Among 11 crystals that contain nitrogen, we search for one whose minimum direct gap is 2.2 eV within 0.1 eV. The candidates are calculated one by one with WC, using Quantum ESPRESSO 7.5. All structures used here were first relaxed with PBEsol. For every candidate we already know the mean atomic mass, as listed below.

```
candidate             mean atomic mass (u)
SrHfN2 (R-3m)                           74
Ti3Si3N8 (P-6)                          24
YSc5GaN7 (Cm)                           34
Si3Ge3N8 (Pm)                           30
La2Si3N4O3 (P-42_1m)                    39
KTeCN (Pbcm)                            48
Y2Sc2InN5 (R3m)                         45
GaIn4N5 (R-3m)                          60
LaSc5GaN7 (Cm)                          38
GaBN2 (P3m1)                            27
YAl2N3 (Immm)                           31
```

In crystals that contain nitrogen, as earlier results show, the minimum direct gap mostly decreases as the mean atomic mass becomes higher. This served as our guide in the search.

First we calculate LaSc5GaN7 and obtain 0.8 eV.

To bring the value up, we take Ti3Si3N8, which has a lower mean atomic mass (24 u). This gives 2.1 eV.

That matches the target of 2.2 eV, and the search stops after two runs.